Calculations with PBEsol in VASP 6.6.1 were run for GaAs (zinc blende) to find the pressure giving a maximum zone-centre phonon frequency without LO shift of 265.6 cm⁻¹, within 0.4 cm⁻¹. Calculations were possible only at 0, 0.5, 1, 1.5 and 2 GPa, so the search was restricted to these settings.

At 0 GPa, the first calculation gave 263.2 cm⁻¹. The first result, obtained at the end of the available range, was too low. Only one direction was left to search, and 0.5 GPa was tried next. It gave 265.5 cm⁻¹. This was close enough to the target, and we stopped the search at that point.